Finding the strain along [001] under uniaxial stress that gives NaSr2SiI (P4mm) a target maximum zone-centre phonon frequency without LO shift

Which strain along [001] under uniaxial stress brings the maximum zone-centre phonon frequency without LO shift of NaSr2SiI (P4mm) to 253 cm⁻¹, within 2 cm⁻¹? r2SCAN calculations in GPAW give the answer. We can run at -2, -1, 0, +1 and +2 % only.

First run at 0 %: 276 cm⁻¹.

That is too high, and one run does not show which way to go, so a second run follows at -1 %: 289 cm⁻¹.

The linear estimate from the last two runs is about +1.8 %, so the next run is at +2 %, the nearest setting: 254 cm⁻¹.

That is close enough to the target of 253 cm⁻¹, and the search stops after three runs.